**Which of the crystals of space group Cm has the wanted minimum direct gap**

The question: which of 8 crystals of space group Cm has a minimum direct gap of 3.8 eV, within 0.1 eV? The minimum direct gap is calculated with AM05 in VASP, for one candidate at a time. The table shows the volume per atom for every candidate, taken from earlier calculations.

| candidate | volume per atom (Å³) |
|---|---|
| Al2SiGeO7 | 10.54 |
| In2SiGeO7 | 12.54 |
| SiGe | 21.52 |
| Si10GeSn | 21.34 |
| AlGaS3 | 18.96 |
| AlGaIn2N4 | 13.15 |
| K2Na3Ag3Se4 | 28.12 |
| Ga2SiGeO7 | 11.10 |

For crystals of space group Cm, earlier results link volume per atom and minimum direct gap. Where the volume per atom is larger, the minimum direct gap is mostly smaller. That steers the search.

Our first choice is SiGe. The calculation gives 1.0 eV. A smaller volume per atom should bring the value up. So we try Ga2SiGeO7, at 11.10 Å³. The result is 2.8 eV. The value falls short. We choose Al2SiGeO7 next, since its volume per atom, 10.54 Å³, is smaller. It gives 3.8 eV. The search ends here. This crystal is the one.